## Finding the biaxial strain in the (11-20) plane that gives AlB3N4 (P3m1) a chosen mean nearest-neighbour distance

At which biaxial strain in the (11-20) plane does the mean nearest-neighbour distance of AlB3N4 (P3m1) come to 1.5606 Å, within 0.0020 Å? This is answered with PET-MAD-S 1.6 in UPET 0.3.1. The calculations cover only the settings -2, -1, 0, +1 and +2 %.

At 0 %, the first run gives 1.5862 Å. The result so far is too high. Since stretching a crystal usually moves its atoms apart, the next setting is -1 %. It gives 1.5734 Å.

A linear estimate from the last two runs puts the target near -2.0 %. The closest available setting is -2 %, which gives 1.5608 Å. The result is close enough to the target. The search took three runs.